The goal is a volume per atom of 18.67 Å³ for RuC3Br2O3 (C2/m), within 0.40 Å³, by adjusting the pressure. The runs below were done with r2SCAN+D3(BJ)-ATM in the unnamed plane-wave code. The set of settings is fixed at 0, 2, 4 and 8 GPa, and runs outside that set are not possible.

Starting at 2 GPa, the calculation gives 17.39 Å³. The value so far is too low. Since pressure lowers the volume per atom, the next setting to try is 0 GPa, which gives 19.48 Å³. The search ends without a match. Settings 0 GPa and 2 GPa are neighbours, and their results bracket 18.67 Å³, yet both fall outside the tolerance. Of the two, 0 GPa comes closest at 19.48 Å³. Interpolating linearly between them puts the target at roughly 0.8 GPa.